Among 10 crystals that contain silicon, we want one whose band gap is 4.8 eV, within 0.1 eV. The band gap is calculated for each candidate in turn, with r2SCAN in VASP 6.6.1. The geometries were taken as relaxed with PBEsol, a different method from the one used for these results.

Each candidate's mean atomic mass is known beforehand and is listed here.

<table>
<tr><th>candidate</th><th>mean atomic mass (u)</th></tr>
<tr><td>HfNiSi4 (R-3m)</td><td>58.25</td></tr>
<tr><td>SiGe (Pm)</td><td>50.36</td></tr>
<tr><td>SiSe2 (I-42d)</td><td>62.01</td></tr>
<tr><td>Si5PbN8 (Pm)</td><td>32.83</td></tr>
<tr><td>ZnSiO3 (C2/m)</td><td>28.29</td></tr>
<tr><td>HfTiSiGeO8 (Imm2)</td><td>37.92</td></tr>
<tr><td>SiPbN2F2 (Cmmm)</td><td>50.22</td></tr>
<tr><td>PdWSi (P-62m)</td><td>106.12</td></tr>
<tr><td>Si3N4 (I-43d)</td><td>20.04</td></tr>
<tr><td>PtSi (P2_13)</td><td>111.58</td></tr>
</table>

Among crystals that contain silicon, those with a higher mean atomic mass mostly have a smaller band gap, judging by earlier results. That shapes which candidate we try.

1. Our first run is on PtSi, which gives 0.0 eV.
2. The result is below target, so a lower mean atomic mass is called for. ZnSiO3 has 28.29 u and comes out at 3.5 eV.
3. That is too low, so we move to a crystal with a lower mean atomic mass: Si3N4, at 20.04 u. It gives 4.7 eV.

That matches the target of 4.8 eV, and the search ends with this crystal.